# Searching crystals of three elements for a wanted elastic constant C44

The task is to find which of 11 crystals of three elements has an elastic constant C44 of 21 GPa, within 4 GPa. For this, the elastic constant C44 of one candidate after another is calculated with PET-OMat-S, using UPET 0.3.1. Earlier calculations have provided the mean nearest-neighbour distance of all candidates. They are collected in the following table.

```
candidate	structure	mean nearest-neighbour distance (Å)
VFeAs2	P-3m1	2.440
NiRuSi2	P4/mmm	2.480
Li2CuSn	F-43m	2.725
SrCd3Se4	Pm-3m	2.958
CoRu2Mo	P-6m2	2.602
Zn2HgTe3	P3m1	2.708
PtIr3Sn4	R3	2.727
Ti2AlCo	P4/mmm	2.640
Al3Ga4N7	R3m	1.927
Cr2Cu2C	P4/mmm	2.101
AgAuSn2	P3m1	2.848
```

Earlier results for crystals of three elements show that those with a larger mean nearest-neighbour distance mostly have a lower elastic constant C44. This is used to guide the choice of the next candidate.

A value of 40 GPa is obtained for PtIr3Sn4, the first candidate. The value is too high. The next candidate is therefore AgAuSn2, whose mean nearest-neighbour distance of 2.848 Å is larger, and 20 GPa is found for it. The crystal that was sought has thus been found.